The task is to find the pressure at which TiNiGe (half-Heusler) has a lattice parameter a of 5.557 Å, to within 0.006 Å. The calculations use AM05 in SIESTA. The choice of settings is limited to 0, 3, 6 and 12 GPa.

We start at 12 GPa and obtain 5.466 Å. It is known that pressure usually shortens the lattice parameters. The value so far is too low, so the next run uses 6 GPa, with a result of 5.524 Å.

The linear estimate from the last two runs is about 2.6 GPa. We use the closest setting, 3 GPa, and get 5.554 Å. The deviation from the target of 5.557 Å is within the tolerance, so no further runs are needed.